In this example we wanted to know at which biaxial strain in the (001) plane the maximum atomic spin moment of MnAlGe (P4/nmm) reached 3.370 μB, within 0.009 μB. We answered this with HSE06 calculations in the unnamed code. Before these calculations, the crystal structures had been relaxed with PBEsol. We restricted ourselves to -2.25, -1.5, -0.75 and 0 %, because no calculations could be carried out at any other setting.

We began with a run at -2.25 %, which gave 3.182 μB. We had started at one end of the range, and the result there was already too low. Because no setting lay further out on that side, the search could only continue in the other direction. The next run used -1.5 % and returned 3.255 μB. We drew a straight line through the last two results. It crossed the target at about -0.32 %, so we ran the nearest available setting, 0 %, and got 3.368 μB. This was within the tolerance, so the search stopped here.

Here are all of the runs from this walkthrough, listed in the order they were made.

```
strain (%),max. spin moment of an atom (μB)
-2.25,3.182
-1.5,3.255
0,3.368
```